Search over biaxial strain in its plane for a given film height in HfSiTe (single layer)

For HfSiTe (single layer), the biaxial strain in its plane that gives a film height of 6.85 Å, within 0.01 Å, is sought here with SevenNet-0 in SevenNet 0.13.0. The accessible settings are limited to 0, +0.5, +1 and +2 %, and no intermediate values can be run.

The search starts at 0 %, which gives 6.90 Å. With the first run at the end of the available range and its result too high, all remaining candidates lie on one side. +1 % is tried next and gives 6.80 Å. A straight line through the last two runs reaches the target at about +0.50 %. The nearest available setting is +0.5 %, which gives 6.85 Å. That result lies within the tolerance, so the search stops here after three runs.